Which strain along [100] under uniaxial stress brings the volume per atom of ZrHfSi2O8 (I-4m2) to 10.92 Å³, give or take 0.01 Å³? The calculations below, done with PET-OMat-S in UPET 0.3.1, settle it. The available runs are at -2.4, -1.6, -0.8 and 0 %, and computing at any other setting was not possible.

A first run at −1.6 % yields 10.97 Å³. Here the physics helps: stretching a crystal usually gives it more volume. With the current value too high, the search moves to −2.4 %, giving 10.92 Å³. Close enough: the result is within tolerance, and two runs were needed in total.